Among 13 crystals that contain lithium, one with a minimum direct gap within 0.10 eV of 2.78 eV is sought. Calculations are performed with PBEsol in ABINIT 10.8.3 for a single candidate at a time.

The candidates and their mean nearest-neighbour distance, as known from earlier calculations, are given in the table below.

| candidate | structure | mean nearest-neighbour distance (Å) |
|---|---|---|
| LiSiBS4 | I-4 | 2.03 |
| LiTaO3 | R-3 | 1.96 |
| LiNbO3 | R-3c | 1.97 |
| LiH | P6_3/mmc | 1.87 |
| LiAlO2 | P4_12_12 | 1.80 |
| KLiBi2O6 | R32 | 2.16 |
| LiNbO3 | Amm2 | 1.87 |
| LiYO2 | P6_3/mmc | 1.90 |
| Rb2LiRhCl6 | P-3m1 | 2.57 |
| Li2Te | antifluorite | 2.79 |
| Li3SbO4 | Pmn2_1 | 1.92 |
| LiInO2 | P4_12_12 | 1.97 |
| Li2SnTeO6 | R3 | 1.96 |

Earlier results for crystals that contain lithium show that those with a larger mean nearest-neighbour distance mostly have a smaller minimum direct gap. This guides the choice of candidates. For KLiBi2O6, the first candidate, the minimum direct gap comes out as 0.26 eV. This is too low, so a crystal with a smaller mean nearest-neighbour distance is taken next. The choice is LiAlO2, with a mean nearest-neighbour distance of 1.80 Å, and it gives 4.60 eV. Since the result is too high, the search moves to a larger mean nearest-neighbour distance. The candidate LiNbO3 (R-3c), whose mean nearest-neighbour distance is 1.97 Å, gives 2.65 eV. As the result falls short of the target, the next candidate should have a smaller mean nearest-neighbour distance. Li3SbO4, at 1.92 Å, is chosen and yields 2.80 eV. It is thus the crystal that was sought, and the search ends here.